Using the unnamed code with r2SCAN, mean nearest-neighbour distance is calculated candidate by candidate to find which of 11 crystals that contain ruthenium reaches 2.827 Å within 0.030 Å.

Below, the candidates are listed with their known mean atomic mass.

| candidate | mean atomic mass (u) |
|---|---|
| RuSe2 (rutile) | 86 |
| MgRu (WC type) | 63 |
| VFeRu2 (Heusler) | 77 |
| HfTi2RuO8 (Pm) | 42 |
| Co2RuSi6 (Immm) | 43 |
| VPtRu3Si5 (P4mm) | 69 |
| MgRuSn4 (I4/mcm) | 100 |
| Co3Ru3WMo (Pm) | 95 |
| Ru3OsB8 (Amm2) | 48 |
| Al4Ni3Ru (Im-3m) | 48 |
| Ni3Ru5Si2Ge2 (Pm) | 74 |

For crystals that contain ruthenium, earlier results show that a higher mean atomic mass mostly goes with a larger mean nearest-neighbour distance. This trend guides the choice of the next candidate. The calculation for Co3Ru3WMo comes first and returns 2.563 Å. Next is MgRuSn4, whose mean atomic mass of 100 u is higher. Its result is 2.843 Å. The result matches the target of 2.827 Å, so this crystal is the one sought.